**Searching crystals of space group P-3m1 for a target maximum zone-centre phonon frequency without LO shift**

Goal: a maximum zone-centre phonon frequency without LO shift of 367.0 cm⁻¹ ± 7.0 cm⁻¹ among 9 crystals of space group P-3m1. Candidates are calculated one by one (PBEsol, GPAW).

Mean nearest-neighbour distance for each candidate, from earlier calculations:

| candidate | mean nearest-neighbour distance (Å) |
|---|---|
| Fe2Si | 2.369 |
| Mg2GeO4 | 1.864 |
| Al2Ni | 2.455 |
| MnZnS2 | 2.525 |
| Cs2ScCuCl6 | 2.707 |
| Ge3SeS2 | 2.691 |
| Sr3SeO2 | 2.695 |
| Ba2SrSi6 | 2.684 |
| Mg2CdBi2 | 2.979 |

The choice is guided by earlier results for crystals of space group P-3m1: a larger mean nearest-neighbour distance mostly means a lower maximum zone-centre phonon frequency without LO shift.

The first run, for MnZnS2, gives 275.3 cm⁻¹. The result is too low. Fe2Si, with the smaller mean nearest-neighbour distance of 2.369 Å, follows and gives 373.5 cm⁻¹. This crystal is therefore the answer, found after two runs.